Candidates are taken from 11 crystals that contain germanium and calculated one by one with FLEUR at the PBE level, until one has a minimum direct gap within 0.06 eV of 0.79 eV. The calculations use structures previously relaxed with rev-vdW-DF2. Mean atomic mass is already known for each candidate:

```
candidate          mean atomic mass (u)
GeSe (wurtzite)                    75.8
Ge3SnI8 (P-6m2)                   112.6
GeSnO2 (P4/nmm)                    55.8
GeSn3O4 (Cm)                       61.6
GeBi3SbSe7 (P3m1)                 114.5
Ge8Se7S (Pm)                       72.9
Ge2Sn2Te3Se (Pm)                  105.6
GeSnO2 (P4mm)                      55.8
GePbSeS (Pmn2_1)                   97.7
GeSnSe2 (P2_1/m)                   87.3
Ge3SnS4 (Pm)                       58.1
```

Trend used for selection, valid for crystals that contain germanium: a higher mean atomic mass usually goes with a smaller minimum direct gap, according to earlier results. Candidate 1: GeSnO2 (P4mm), result 1.92 eV. Above target. A candidate with a higher mean atomic mass is taken: GePbSeS, mean atomic mass = 97.7 u, giving 0.46 eV. Linear estimate from the last two results: mean atomic mass ≈ 88.2 u. Nearest remaining candidate: GeSnSe2 (87.3 u), result 0.78 eV. This crystal fits the search, which ends after three runs.